It was to be found at which biaxial strain in the (001) plane the strain normal to the plane of CoRh2O4 (spinel) comes to 1.316 %, within 0.200 %. For this, calculations were run with r2SCAN in VASP 6.6.1. Calculations are restricted to the settings -2, -1, +1 and +2 %, and no others can be run.

A first run was made at +1 % and gave −1.158 %. It is known that a crystal that is stretched in a plane usually gets thinner across it. With the current value too low, the search was therefore moved to −2 %, where 2.359 % was found.

A straight line through the last two results gives about −1.1 % for the target. The nearest available setting is −1 %, which gave 1.202 %. The target of 1.316 % is met within the tolerance, so no further runs were needed.

The table below gives every run mentioned above, in the sequence in which it was carried out.

```
strain (%)  normal strain (%)
1                      −1.158
−2                      2.359
−1                      1.202
```